The task is to find a thickness of a film with (010) faces for Nb5VN3 (Cm). At that thickness of a film with (010) faces, the mean nearest-neighbour distance should be 2.079 Å, within 0.003 Å. Calculations with PET-OMat-S in UPET 0.3.1 answer this. The settings at which a calculation may be performed are restricted to 4.6, 9.1, 13.7 and 18.2 Å.

The first result is 2.018 Å. It comes from the run at 4.6 Å. The first run used a setting at one end of the range. Its result was too low. Only settings on one side remain. The next run uses 9.1 Å. It gives 2.059 Å. The last change helped but fell short. Continue in the same direction to 13.7 Å. There the value is 2.077 Å. This result is within the tolerance. In total the search used three runs.